# Finding the biaxial strain in the (010) plane for a target mean nearest-neighbour distance in MgWO4 (P2/c)

At which biaxial strain in the (010) plane does the mean nearest-neighbour distance of MgWO4 (P2/c) come to 1.8804 Å, within 0.0009 Å? This is answered with calculations in VASP 6.6.1, using r2SCAN. We can run calculations at the following settings only: -3, -2, -1 and 0 %.

The first run is at −1 %. It gives 1.8755 Å.

The last value was too low. It is known that stretching a crystal usually moves its atoms apart. We therefore try 0 %. With this setting the result is 1.8800 Å.

The result lies within the tolerance. The search took two runs in total.